## Tuning the mean nearest-neighbour distance of ZrHfSe4 (single layer) by strain along the line at right angles to a shortest lattice vector under uniaxial stress

The question considered here is the strain along the line at right angles to a shortest lattice vector under uniaxial stress at which ZrHfSe4 (single layer) attains a mean nearest-neighbour distance of 2.6543 Å, with a tolerance of 0.0010 Å. Calculations with PBEsol, carried out in GPAW, are used to answer it. Calculations are available only at -2.4, -1.2, 0, +1.2 and +2.4 %.

The first run, at −2.4 %, gives 2.6469 Å. The value obtained so far is too low. Since stretching a crystal usually moves its atoms apart, the next setting is 0 %, which gives 2.6601 Å. On a linear estimate from the last two points, the target would be met at about −1.1 %. A run at −1.2 %, the nearest setting available, gives 2.6542 Å. The value is thus close enough to the target of 2.6543 Å, and the search concludes.